Share of S replaced by Se required for a target transverse speed of sound of NaInS2 (R-3m)

Target: a transverse speed of sound of 2.223 km/s for NaInS2 (R-3m), within 0.030 km/s, set by share of S replaced by Se. Runs use PBEsol in VASP 6.6.1. Runs can be performed at 0, 25, 75 and 100 % and at no other setting.

The first run, at 25 %, gives 2.585 km/s. The value is too high. With only one run, the direction is unknown, so 0 % is tried next and gives 2.765 km/s. A linear estimate from the last two runs puts the target near 75 %. The closest setting available is 75 %, which gives 2.313 km/s. By a straight line through the last two results, the target lies at about 90 %. Run at the nearest setting, 100 %: 2.210 km/s. The result is within the tolerance, so the search stops here, after four runs.